A search among crystals of space group I-42m for a crystal with a given band gap

Which of 10 crystals of space group I-42m has a band gap of 3.38 eV, within 0.10 eV? We calculate the band gap one candidate at a time with LDA in VASP 6.6.1. The calculations start from structures that had already been relaxed with PBE. The candidates and their known mean atomic mass are listed below.

```
candidate   mean atomic mass (u)
SrZr2PbO6                   57.3
Li2ZnSnS4                   40.8
SrCaZr2O6                   40.6
ZrAl2PbSe6                  82.6
CaZrAl2Se6                  65.9
Al4As3P                     45.5
BaSrZr2O6                   50.3
BaZrAl2Se6                  75.6
Ba6SiGeO10                  60.3
Si7Ge                       33.7
```

For crystals of space group I-42m, earlier results indicate that the band gap is mostly smaller where the mean atomic mass is higher, and the search made use of this.

We begin with ZrAl2PbSe6, which gives 0.00 eV. This is too low, so a crystal with a lower mean atomic mass comes next: BaSrZr2O6, whose mean atomic mass is 50.3 u. It gives 3.37 eV. That places it within the tolerance, and the search concludes after two runs.